Calculations with PET-OMat-S in UPET 0.3.1 were used to find at which biaxial strain in the (0001) plane the volume per atom of In2Fe3 (R-3m) came to 16.20 Å³, within 0.02 Å³. The available settings were limited to -0.5, 0, +0.5 and +1 %, and no runs were made at other values.

A first calculation at 0 % yielded 16.07 Å³.

The value so far was too low. Since stretching a crystal usually gives it more volume, the next run used +0.5 %, which gave 16.19 Å³. The result at +0.5 %, 16.19 Å³, met the target of 16.20 Å³, which ended the search after two runs.